### Finding the biaxial strain in the (100) plane that gives TaWMo2P4 (Cm) a wanted strain normal to the plane

We look for the biaxial strain in the (100) plane that brings the strain normal to the plane of TaWMo2P4 (Cm) to -1.285 %, allowing a deviation of 0.200 %. The runs are SevenNet-0 calculations carried out in SevenNet 0.13.0. Calculations are available only at -2, -1, +1 and +2 %, so the answer has to be chosen from among these settings.

A first calculation at +2 % yields -1.844 %.

The result up to now is too low. It is known that a crystal that is stretched in a plane usually gets thinner across it, so the setting should be changed in that sense, and we therefore try +1 %, obtaining -0.969 %.

Although -1.285 % falls between the results for the neighbouring settings +1 % and +2 %, neither of them comes within the tolerance, so the search ends without a match. Of the two, +1 % comes closest with -0.969 %, and interpolating linearly between them puts the target near +1.4 %.